We want the electron affinity of AlP (zinc blende) to equal 4.30 eV, within 0.04 eV. The setting we vary is the thickness of a film with (110) faces. Each run is a PBE calculation in the unnamed plane-wave code. Keep in mind that only a few settings are available. They are 3.9, 7.8, 11.7 and 15.6 Å.

Our starting point is 11.7 Å. There the calculation gives 4.43 eV. The target is lower than this. With only one run, the direction is unknown. So we also calculate at 7.8 Å, which yields 4.32 eV. We are done. The run at 7.8 Å gives 4.32 eV, close enough to 4.30 eV. In total we needed two runs.